## Dependence of the mean nearest-neighbour distance of Ge4Se3S (Pm) on biaxial strain in the (001) plane

At which biaxial strain in the (001) plane does the mean nearest-neighbour distance of Ge4Se3S (Pm) come to 2.533 Å, within 0.001 Å? This is determined from rev-vdW-DF2 calculations carried out in VASP. The set of settings at which runs are possible is limited to -2.4, -1.6, -0.8 and 0 %.

The first run, at 0 %, gives 2.541 Å.
The current value is too high. It is known that stretching a crystal usually moves its atoms apart. The search therefore moves to -0.8 %, which yields 2.538 Å.
A straight line through the last two runs reaches the target at about -2.13 %. The nearest available setting, -2.4 %, gives 2.527 Å.
Linear estimation from the last two results places the target near -1.53 %. The closest setting available is -1.6 %, where the value is 2.533 Å.
This value meets the target of 2.533 Å within the tolerance, and no further run is needed.

All runs discussed in this section are summarised in the table below, in the order of execution.

```
strain (%)  mean nearest-neighbour distance (Å)
0                                         2.541
-0.8                                      2.538
-2.4                                      2.527
-1.6                                      2.533
```